The task is to find the strain along [0001] under uniaxial stress that gives MoN (NiAs type) a volume per atom of 9.679 Å³, to within 0.007 Å³. The volume per atom is calculated with PET-OMAD-S in UPET. Runs are possible at -4.5, -3, -1.5 and 0 % and at no other setting.

The first run, at 0 %, gives 9.777 Å³.
The current value is too high. Since stretching a crystal usually gives it more volume, the setting should move accordingly. The next run uses −3 %. Its value is 9.677 Å³.
The tolerance is satisfied. The search therefore ends.